At which biaxial strain in the (0001) plane does the minimum direct gap of Sc2GaInO6 (R3) reach 3.83 eV, within 0.01 eV? Calculations with r2SCAN in VASP answer this. Runs can be made at 0, +0.5, +1 and +1.5 % only.

A first calculation at 0 % yields 3.92 eV. A result that is too high at an extreme setting leaves settings on one side only. The search therefore continued with +1 %. This run gave 3.84 eV. This is within the tolerance, and the search ended.